Biaxial strain in the (001) plane and the density of TiGa5Cu2 (I4/mmm)

At which biaxial strain in the (001) plane does the density of TiGa5Cu2 (I4/mmm) reach 7.650 g/cm³, within 0.006 g/cm³? Calculations with PBEsol in GPAW answer this. Only the settings -1, -0.5, 0, +0.5 and +1 % are available for runs.

At 0 %, the first run yields 7.586 g/cm³.

The value so far is too low. It is known that stretching a crystal usually lowers its density. The next run therefore used -1 % and gave 7.654 g/cm³. This matches the target within the tolerance, so the search ends after two runs.